Our target is an effective hole mass of 0.317 mₑ, with a tolerance of 0.020 mₑ, somewhere among 10 crystals of space group P3m1. We calculate the candidates one by one with rev-vdW-DF2 in VASP 6.6.1. Earlier calculations give the band gap of each candidate, listed in the table below.

| candidate | band gap (eV) |
|---|---|
| W4Se7S | 0.81 |
| Ga3InSe4 | 0.41 |
| Ga3InSe3S | 0.46 |
| Ga3In5S8 | 0.78 |
| TiSi3C4 | 0.99 |
| ZrSeS | 0.46 |
| AlSiPS | 0.91 |
| AlB5P2N4 | 0.71 |
| Zr3Hf2Se3S7 | 0.37 |
| ZrSn4Se2S8 | 0.52 |

Among crystals of space group P3m1, a larger band gap has mostly gone with a larger effective hole mass in earlier results, and the search uses this to choose the next candidate.

For the first candidate, AlSiPS, the calculation gives 0.470 mₑ. The result is above the target. We move to a crystal with a smaller band gap, W4Se7S at 0.81 eV, and obtain 1.066 mₑ. With W4Se7S, the value moved away from the target instead of toward it. The band gap alone does not decide the outcome, and we continue. Since the value is too high, we pick Zr3Hf2Se3S7, whose band gap is smaller at 0.37 eV. The calculation gives 0.309 mₑ. The result for Zr3Hf2Se3S7, 0.309 mₑ, lies within the tolerance, so we stop here. It took three runs to reach 0.317 mₑ.